Goal: among 8 sheets that contain tellurium, find one whose interlayer binding energy is 0.370 J/m², allowing 0.003 J/m² either way. We run rVV10 in the unnamed code for one candidate at a time.

Earlier calculations give the layer spacing for each candidate:

```
candidate                            form  layer spacing (Å)
GeBi2Te3Se           parallel, Se over Bi            14.4200
GaGeSbTe4            parallel, Te over Te            14.7593
As2Te2S              parallel, Te over As             9.8581
GePbTeSe2         turned 180°, Se over Te            10.2217
SnBiSbTe4            parallel, Te over Bi            14.4493
WTeSe       turned 180°, Se over a hollow             6.9632
SnSb2Te4             parallel, Te over Sb            14.3772
BiSbTeSe2            parallel, Se over Se            10.8557
```

For sheets that contain tellurium, earlier results suggest that the layer spacing and the interlayer binding energy tend to move in opposite directions: a larger layer spacing mostly means a lower interlayer binding energy. That guides which candidate to try. The first candidate is GePbTeSe2, and its interlayer binding energy comes out as 0.472 J/m². Too high, so the next candidate should have a larger layer spacing. We take SnBiSbTe4 (14.4493 Å) and get 0.368 J/m². This crystal meets the target of 0.370 J/m² within the tolerance, and the search ends.